Search over pressure for ZrIr2MoSi2 (Pmc2_1). Target density: 11.44 g/cm³ within 0.02 g/cm³. Each run is a PBE calculation in SIESTA 5.4.2. The available settings are 0, 2, 4 and 8 GPa. No others can be run.

At 0 GPa, the first calculation gives 11.34 g/cm³. Current value: too low. Since pressure raises the density, the search moves toward 2 GPa. The run at 2 GPa gives 11.44 g/cm³. This is close enough. The search is complete after two runs.